**Selection of a crystal with a chosen volume per atom from crystals that contain aluminium**

The goal is a crystal with a volume per atom of 19.935 Å³, within 0.700 Å³, from among 12 crystals that contain aluminium. Each candidate is computed separately using PET-MAD-S 1.6 in UPET.

For all candidates, the mean atomic mass is known in advance. The values are as follows.

```
candidate    structure  mean atomic mass (u)
AlGa4AsN6         P3m1                 38.74
YAlInN3           P3m1                 45.45
NbAl2Ru3         P-3m1                 75.01
AlIn3Sb2P2          Cm                 84.61
Al3In2As3P2       Imm2                 59.73
Al3In5N8          Cmm2                 47.94
VAlN            P4/nmm                 30.64
Al5Sb2AsN2          C2                 48.14
AlCd2AuSe4       I-42m                 95.58
Al3GaIn2P6          Cm                 47.18
YAlIn2N4           R3m                 50.19
Al3GaSb4         P-43m                 79.71
```

Among crystals that contain aluminium, a higher mean atomic mass has mostly gone with a larger volume per atom in earlier results. The choice of candidates follows this.

The calculation for VAlN, the first candidate, yields 10.966 Å³.

This is too low, so a crystal with a higher mean atomic mass is next: Al3In2As3P2, with 59.73 u. It gives 23.956 Å³.

A straight line through the last two results puts the target at a mean atomic mass of about 50.73 u. Of the remaining candidates, YAlIn2N4 is nearest, with 50.19 u. It gives 11.969 Å³.

The search yields no result. By the rule of the search and the values obtained so far, the required mean atomic mass is between 50.19 u and 59.73 u. The candidates not yet tried all fall outside this range. The closest value, 23.956 Å³, belongs to Al3In2As3P2.